**WSi2 (I4/mmm): volume per atom against uniaxial strain along x**

Goal: the uniaxial strain along x where WSi2 (I4/mmm)'s volume per atom comes to 13.24 Å³, within 0.03 Å³. Calculations are done with PBEsol in the unnamed code. We can run the calculation at -3, -2.5, -2, -1.5, -1, -0.5, 0, +1, +1.5, +2, +2.5 and +3 % only.

The calculation at 0 % comes first. It gives 13.36 Å³. The result is too high. Recall that stretching a crystal usually gives it more volume. We therefore try −1.5 % and get 13.16 Å³. The last two runs give a straight line. It reaches the target at about −0.90 %. We run at −1 %, the nearest setting, and get 13.23 Å³. This meets the target 13.24 Å³. No further runs are needed.